The question is at what pressure the band gap of HgS (P3_221) equals 1.396 eV, give or take 0.020 eV. Each run is a TPSS calculation in Quantum ESPRESSO. The geometries used here had been relaxed with HSE06+D3 first. Calculations can be done at 0, 0.5, 1, 1.5 and 2 GPa and at no other setting.

We start at 0 GPa and get 1.750 eV.

We started at the end of the range, and the result came out too high. That leaves settings on one side only. Next is 1 GPa, which gives 1.509 eV.

Drawing a straight line through the last two results gives roughly 1.47 GPa. The nearest setting we can use is 1.5 GPa, and it gives 1.394 eV.

That matches 1.396 eV within the tolerance, so no more runs are needed.

All runs described above, in the order they were made:

| pressure (GPa) | band gap (eV) |
|---|---|
| 0 | 1.750 |
| 1 | 1.509 |
| 1.5 | 1.394 |